Runs with PBEsol in VASP were carried out on NiCu2Ag3Sn2 (Pmm2) to find the biaxial strain in the (010) plane that gives a density of 9.863 g/cm³, within 0.008 g/cm³. Calculations can be carried out only at the following settings: -1.5, -1, -0.5 and 0 %.

A first run was made at -0.5 %, giving 9.838 g/cm³. Because stretching a crystal usually lowers its density, a value that is too low indicates on which side the next setting should lie. The run is therefore made with -1.5 %. It gives 9.909 g/cm³. The linear estimate based on the last two runs is about -0.85 %. Since -1 % is the nearest available setting, it was chosen, giving 9.877 g/cm³. Neither -1 % nor -0.5 % gives a result within the tolerance, although the target of 9.863 g/cm³ lies between their results and no setting exists between them. The setting -1 % comes closest, with 9.877 g/cm³. A linear estimate puts the target at about -0.82 %.